Search over biaxial strain in the (0001) plane for MnSnO3 (R-3). Goal: volume per atom = 12.34 Å³ within 0.01 Å³. Runs: PBE, VASP 6.6.1. Runs are available only at -2.25, -1.5, -0.75 and 0 %.

The first calculation, at −2.25 %, gives 12.14 Å³. Value so far is too low. Since stretching a crystal usually gives it more volume, the next setting is −1.5 %, which gives 12.24 Å³. A line through the last two results gives about −0.75 %. Nearest setting is −0.75 %, result 12.33 Å³. That meets the tolerance. No further runs needed.